### Finding the biaxial strain in the (110) plane that gives InAgI2 (I4/mcm) a target density

For InAgI2 (I4/mcm), the biaxial strain in the (110) plane is varied until the density reaches 5.801 g/cm³ within 0.010 g/cm³. Each run is an r2SCAN calculation in GPAW 26.7.0. At present, the runs are limited to -1, 0, +1 and +2 %.

At 0 %, the starting run gives 5.837 g/cm³.

So far the result is too high, and stretching a crystal usually lowers its density. This points to +1 % as the next setting. It gives 5.770 g/cm³.

Between 0 % and +1 %, two neighbouring settings, the results bracket 5.801 g/cm³, but neither is within the tolerance. +1 % is the nearer of the pair and gives 5.770 g/cm³. Drawing a straight line between the two results suggests that the target would be reached at about +0.5 %.